We look for a crystal with an electron affinity of 5.0 eV, give or take 0.1 eV, among 11 films with (11-20) faces. The electron affinity is computed for one candidate after another, with LDA in VASP. The geometries come from an earlier relaxation with PBEsol. The table below lists the band gap for each candidate, taken from earlier calculations.

| candidate | crystal structure | film | band gap (eV) |
|---|---|---|---|
| InBP2(11-20) | R3m | 5.4 Å | 0.2 |
| Ga2SbAs(11-20) | R3m | 8.3 Å | 0.7 |
| ScGaN2(11-20) | P3m1 | 8.4 Å | 1.8 |
| Rb2K3Bi5S10(11-20) | – | 10 Å, Rb at the surface | 1.2 |
| Li4NCl(11-20) | R-3m | 3.6 Å | 0.9 |
| AlGaInAs3(11-20) | P3m1 | 6.2 Å | 0.3 |
| GaAlAs2(11-20) | P3m1 | 16.0 Å | 1.0 |
| Zn2SeS(11-20) | P3m1 | 5.8 Å | 2.4 |
| NaLi5P2(11-20) | P3m1 | 8.6 Å | 1.0 |
| LiBiO3(11-20) | R-3c | 10.8 Å | 0.2 |
| SrAl2InSb(11-20) | P3m1 | 4.5 Å | 0.5 |

Earlier results for films with (11-20) faces show that those with a larger band gap mostly have a smaller electron affinity, which helps choose where to look next.

The search begins with Rb2K3Bi5S10(11-20). Its electron affinity is 3.2 eV.

Too low a value calls for a smaller band gap. The candidate AlGaInAs3(11-20), with 0.3 eV, is calculated next and gives 5.0 eV.

With that, the crystal we were after is found, after two runs.